To determine the pressure at which Al7CoCu4 (Cmm2) attains a volume per atom of 12.4 Å³, within 0.1 Å³, a series of PBEsol calculations was carried out in VASP 6.6.1. Calculations are available only at 0, 4, 8 and 16 GPa, so the search is confined to these settings.

The value obtained at 0 GPa, the starting point, is 13.8 Å³. It is known that pressure lowers the volume per atom. As the result so far was too high, the search continued with 8 GPa, yielding 13.0 Å³. From the last two runs, a linear estimate puts the target at roughly 14.0 GPa. The closest setting that can be used is 16 GPa, where the value is 12.4 Å³. This lies within the tolerance, and the search ended there.

The runs described above are listed in the following table in the order in which they were carried out.

```
pressure (GPa)  volume per atom (Å³)
0                               13.8
8                               13.0
16                              12.4
```